The target is a substitution energy of 1.515 eV, within 0.050 eV. The candidates are 8 point defects in crystals that contain phosphorus. They are calculated one after the other with PBE+D3(BJ) in GPAW 26.7.0. For each candidate, the change in volume per atom is known from earlier calculations. The table shows these values.

\begin{tabular}{lrrr}
\hline
candidate & crystal structure & defect & change in volume (\%) \\
\hline
Pd3P2S8 & P-3m1 & Sb-doped, cell of 26 atoms & 2.6 \\
GaP & zinc blende & Te-doped, cell of 32 atoms & 2.8 \\
VInP2I2 & P-6m2 & Se-doped, cell of 24 atoms & -1.1 \\
VPBr & P6\_3mc & Se-doped, cell of 24 atoms & -1.1 \\
As4P & Cm & Si-doped, cell of 30 atoms & -1.3 \\
Al2B2AsPN2 & P-6m2 & Se-doped, cell of 32 atoms & -0.6 \\
SiPBr & Ima2 & Te-doped, cell of 30 atoms & -0.7 \\
AlGa3P4 & P-4m2 & As-doped, cell of 32 atoms & 0.7 \\
\hline
\end{tabular}

We rely on a trend seen in point defects in crystals that contain phosphorus. There, the substitution energy is mostly higher when the change in volume per atom is larger. The trend applies only to point defects in crystals that contain phosphorus.

1. First comes Si-doped As4P. The calculated substitution energy is 0.187 eV.
2. This is too low. The next candidate should have a larger change in volume per atom. Sb-doped Pd3P2S8, at 2.6 %, gives 1.125 eV.
3. Since the result is too low, the next choice is Te-doped GaP, with a larger change in volume per atom of 2.8 %. The calculation gives 1.513 eV.

Its result lies within the tolerance of the target value, 1.515 eV. This crystal is the one sought.